Target for HfV2SiC4 (P3m1): a lattice parameter c of 10.030 Å, within 0.020 Å. I change the pressure and calculate each setting with r2SCAN in VASP. For this, I am restricted to runs at 0, 4, 8 and 16 GPa.

At 0 GPa the result is 10.155 Å.

So far the result is too high. I know that pressure usually shortens the lattice parameters, so the next setting to try was 8 GPa. It gave 9.897 Å.

Drawing a straight line through the last two points puts the target near 3.9 GPa. At 4 GPa, the nearest available, the result is 10.032 Å.

This is within tolerance, so the search ends after three runs.